This section seeks the biaxial strain in the (001) plane at which GeS2 (Ibam) attains a band gap of 2.10 eV, to within 0.01 eV, using r2SCAN+D3(BJ) as implemented in the unnamed plane-wave code. Calculations are available only at -2.4, -1.2, 0, +1.2 and +2.4 %, so the answer can be given only in terms of these settings.

At 0 %, the initial run produces 2.22 eV. This value is above the target, and to find out which way to proceed a second run is made at −2.4 %, which gives 2.10 eV. This lies within the tolerance of the target, and the search therefore ends here.